This search determines the biaxial strain in its plane that brings the maximum zone-centre phonon frequency without LO shift of MoSeS (single layer) to 440 cm⁻¹ (tolerance 1 cm⁻¹). Each run is an r2SCAN calculation in VASP. Runs are available only at 0, +1, +2 and +3 %.

The search starts at +3 %, where the value is 426 cm⁻¹. With the first run at an end of the range and its result too low, the remaining candidates lie on one side. +1 % is run next and gives 436 cm⁻¹. From the last two runs, a straight line places the target at roughly +0.2 %, so the nearest available setting, 0 %, is run next and gives 441 cm⁻¹. The search is complete after three runs, since this value is within the tolerance.

For reference, the runs are listed below in the order performed.

```
strain (%)  max. phonon at Γ, no LO shift (cm⁻¹)
3                                            426
1                                            436
0                                            441
```